### Finding the biaxial strain in the (0001) plane that gives AlGaSbAs (R3m) a chosen volume per atom

For AlGaSbAs (R3m), we look for the biaxial strain in the (0001) plane that gives a volume per atom of 26.321 Å³ within 0.050 Å³. The volume per atom is calculated with PBEsol, using VASP. Runs can be done at 0, +0.8, +1.6 and +2.4 %, and at no other setting.

The first run, at 0 %, gives 25.981 Å³.

At this point the result is too low. It is known that stretching a crystal usually gives it more volume. Applying this, the next setting is +1.6 %, and the run gives 26.599 Å³.

The linear estimate from the last two runs is about +0.88 %. At +0.8 %, the nearest available setting, the result is 26.292 Å³.

The value is close enough to the target of 26.321 Å³, so no further run is needed.